Among 12 crystals with the rock-salt structure, I looked for one with a shear modulus of 129 GPa to within 6 GPa, running rev-vdW-DF2 in CP2K on one candidate after the other. Earlier calculations already provide the volume per atom of all candidates:

```json
[
  {"candidate": "YN", "volume per atom (Å³)": 14.7},
  {"candidate": "ZrN", "volume per atom (Å³)": 12.1},
  {"candidate": "CaO", "volume per atom (Å³)": 14.0},
  {"candidate": "CdO", "volume per atom (Å³)": 13.5},
  {"candidate": "NbN", "volume per atom (Å³)": 10.8},
  {"candidate": "RbH", "volume per atom (Å³)": 26.7},
  {"candidate": "YSb", "volume per atom (Å³)": 29.8},
  {"candidate": "InSe", "volume per atom (Å³)": 25.9},
  {"candidate": "ScN", "volume per atom (Å³)": 11.4},
  {"candidate": "YP", "volume per atom (Å³)": 22.6},
  {"candidate": "KH", "volume per atom (Å³)": 22.3},
  {"candidate": "GaN", "volume per atom (Å³)": 9.8}
]
```

In earlier results for crystals with the rock-salt structure, the volume per atom and the shear modulus mostly move in opposite directions. A larger volume per atom therefore points to a lower shear modulus, and that guides the choice.

The first candidate is GaN, with a shear modulus of 144 GPa. That is too high, so the next pick has a larger volume per atom: ScN, with 11.4 Å³. It gives 161 GPa. ScN broke the rule of thumb and moved the result away from the target, so more than the volume per atom is involved. The search continues. To bring the value down, the next candidate has a larger volume per atom: YN (14.7 Å³). The result is 124 GPa. That is within the tolerance, so this crystal is the one being looked for.